Among 9 crystals of two elements, the one sought has an effective hole mass of 0.49 mₑ, allowing 0.05 mₑ. Its effective hole mass is obtained candidate by candidate with GLLB-SC in GPAW. All structures were first relaxed with rev-vdW-DF2.

Each candidate's band gap, taken from earlier calculations, is shown in the following table.

| candidate | structure | band gap (eV) |
|---|---|---|
| MoS2 | R3m | 1.4 |
| MoO3 | Pnma | 3.3 |
| GeF2 | Pnma | 6.5 |
| BN | Fmm2 | 6.0 |
| WTe2 | R3m | 1.4 |
| WTe2 | P6_3/mmc | 1.2 |
| SnO | Cmc2_1 | 2.6 |
| SiC | P6_3/mmc | 2.1 |
| PbI2 | R-3m | 3.7 |

Among crystals of two elements, a larger band gap has mostly gone with a larger effective hole mass in earlier results, and the search uses this to choose. For SiC, the first candidate, the calculation gives 0.73 mₑ. With the result too high, MoS2 is chosen for its smaller band gap of 1.4 eV. It returns 0.78 mₑ. Against expectation, the result for MoS2 moves away from the target, so band gap is not the only influence. Since the result exceeds the target, WTe2 (P6_3/mmc) follows, its band gap being smaller at 1.2 eV. The result is 0.46 mₑ. The search ends here, since this crystal meets the target of 0.49 mₑ.